### Identification of a crystal with a given band gap among sheets that contain chlorine

This entry searches 8 sheets that contain chlorine for a band gap of 5.26 eV, allowing a deviation of 0.10 eV. Each candidate is calculated separately with r2SCAN+D3(BJ)-ATM in the unnamed plane-wave code.

The table below gives, for each candidate, the mean nearest-neighbour distance obtained in earlier calculations.

```
candidate            form  mean nearest-neighbour distance (Å)
LuYCl6           4 layers                                2.594
NaNbCl6      single layer                                2.412
Zr4IN4Cl3    single layer                                2.328
Zr4BrN4Cl3   single layer                                2.311
Ti4BrN4Cl3   single layer                                2.157
MgCdCl4          5 layers                                2.536
Zr8IBrN8Cl6  single layer                                2.319
GaTeCl       single layer                                2.325
```

Among sheets that contain chlorine, a larger mean nearest-neighbour distance has generally gone together with a larger band gap in earlier results, and the search makes use of this.

The first candidate is GaTeCl, for which the band gap comes out as 2.73 eV. The value lies below the target. The search therefore turns to MgCdCl4, whose mean nearest-neighbour distance of 2.536 Å is larger, and obtains 4.71 eV. This is too low, so a crystal with a larger mean nearest-neighbour distance is taken next: LuYCl6, whose mean nearest-neighbour distance is 2.594 Å. It gives 5.27 eV. This value agrees with the target of 5.26 eV within the tolerance, so this crystal is the one sought.